At what pressure is the volume per atom of AlGa3O6 (Cm) equal to 10.704 Å³, within 0.020 Å³? PBE calculations in VASP give the answer. Calculations can be done at 0, 2, 4 and 8 GPa and at no other setting.

Starting at 2 GPa gives 10.585 Å³.

So far the result is too low. Because pressure lowers the volume per atom, the search moves to 0 GPa, which gives 10.715 Å³. This meets the target of 10.704 Å³ within the tolerance, and the search ends after two runs.